We want the biaxial strain in the (010) plane at which the in-plane stress of PdPt3Si3Ge (Pm) comes to 2.746 GPa, give or take 0.500 GPa. Calculations with PBEsol in SIESTA 5.4.2 should tell us. For this study, runs are limited to -3, -1.5, +1.5 and +3 %, with nothing in between.

Starting point: −1.5 %, which gives −3.028 GPa.

So far the result is too low. We know that more stretching needs more tensile stress, so that points to +1.5 % as the next setting. It gives 2.874 GPa.

The search ends here, since this is within the tolerance. Total: two runs.